## Adjusting the ionisation energy of CdHClO (P6_3mc) by varying the thickness of a film with (11-20) faces

The question is at which thickness of a film with (11-20) faces the ionisation energy of CdHClO (P6_3mc) reaches 7.27 eV, within 0.03 eV. Calculations with r2SCAN in VASP 6.6.1 provide the answer. Only the settings 3.7, 5.5, 7.3 and 9.1 Å can be examined, as the runs are restricted to these values.

Starting at 5.5 Å, the calculation gives 7.60 eV. The result lies above the target. To find out which way to go, a further run at 7.3 Å was performed, which gives 7.42 eV. A further step in the same direction, to 9.1 Å, yields 7.28 eV. That result falls within the tolerance, which brought the search to an end.

In the table below, the runs described above appear in the sequence in which they were performed.

| thickness (Å) | ionisation energy (eV) |
|---|---|
| 5.5 | 7.60 |
| 7.3 | 7.42 |
| 9.1 | 7.28 |